Search over share of Si replaced by Ga for a target maximum gap near the Fermi level in SiS2 (sheet)

The task is to find the share of Si replaced by Ga at which the maximum gap near the Fermi level of SiS2 (sheet) reaches 1.294 eV, within 0.008 eV, using PBEsol calculations in the unnamed plane-wave code. The available settings were limited to 0, 4.17, 6.25 and 11.11 %.

At 6.25 %, the first run yields 1.141 eV.

A second run at 4.17 % is needed, because the value is too low and one point alone does not show the direction. It gives 1.160 eV.

Further along in the same direction, the run at 0 % gives 1.296 eV.

This is within the tolerance, and the search ends after three runs.

By interpolating between the runs, the setting that gives exactly 1.294 eV comes to about 0.06 %.